### Which biaxial strain in the (0001) plane gives ZnBeTeSe (P3m1) the wanted isotopically pure lattice thermal conductivity at 300 K

To find the biaxial strain in the (0001) plane at which the isotopically pure lattice thermal conductivity at 300 K of ZnBeTeSe (P3m1) is 23.2 W/(m K), within 0.2 W/(m K), I ran a series of calculations with PET-MAD-S 1.6 in UPET. Bear in mind that the calculations can be set up at -1.5, -0.75, 0, +0.75 and +1.5 % and at no other settings.

The first setting was 0 %, with a result of 21.9 W/(m K).
This was below the target, but with only one run I could not tell which direction to take, so I tried -0.75 % next and got 23.1 W/(m K).
Since this lies within the tolerance, the search was complete after two runs.